Which of 10 crystals that contain copper has a mean nearest-neighbour distance of 2.459 Å, within 0.030 Å? To find out, the mean nearest-neighbour distance is calculated for one candidate at a time with PBE in VASP.

The following table gives the known mean atomic mass of each candidate.

```
candidate           mean atomic mass (u)
Co5Cu (P-3m1)                       59.7
Cu2BrF (Pmmn)                       56.5
Al4CuPt (Cmme)                      61.1
Al5Cu3Pt2 (P4/mmm)                  71.6
Zn3CuO4 (P3m1)                      40.5
NiCuPt2 (P-6m2)                    128.1
Cu5SnO6 (P3m1)                      44.4
CsCuAuCl3 (Ama2)                    83.3
Co3Cu5Ru2 (P-6m2)                   69.7
NiCu3 (R-3m)                        62.3
```

Since earlier results for crystals that contain copper show that a higher mean atomic mass mostly goes with a larger mean nearest-neighbour distance, the mean atomic mass of each candidate serves as a guide in choosing which one to try.

Taking Al4CuPt first, we obtain 2.599 Å. Being above the target, the result points toward a lower mean atomic mass, so we calculate Cu5SnO6 (44.4 u) and find 1.987 Å. A straight line through the last two results puts the target at a mean atomic mass of about 57.3 u. Of the candidates left, Cu2BrF comes nearest, at 56.5 u, and it gives 2.332 Å. The result falls short of the target. We therefore choose Co5Cu, with its higher mean atomic mass of 59.7 u, and the calculation gives 2.468 Å. With that, the search is over, since this crystal matches the target within the tolerance after four runs.